Worked exercise: from a list of 11 single layers, identify one with an ionisation energy of 9.21 eV, give or take 0.10 eV. The calculations use HSE06@PBE in GPAW 26.7.0 and are done one by one. Before these calculations were made, each structure was relaxed using PBEsol. The table below gives the band gap of each candidate, taken from earlier calculations.

```
candidate    band gap (eV)
MgCl2                7.494
Na2SnH6O6            5.700
SnSiO3               4.701
CaCl2                7.598
Bi6Sb2Se11S          1.233
YBiCl2O2             4.966
BiPS3                1.448
GaIn2Te3             2.249
Ga3P2N               2.166
Bi2Sb2TeSe5          1.093
Bi4Sb2S9             1.251
```

Among single layers, a larger band gap has mostly gone with a higher ionisation energy in earlier results, and this guides which candidate to try. Starting with GaIn2Te3, the calculation gives 5.71 eV. Too low, so a larger band gap is wanted. We take CaCl2 (7.598 eV), which yields 9.18 eV. That matches the target of 9.21 eV, so this crystal is the one sought.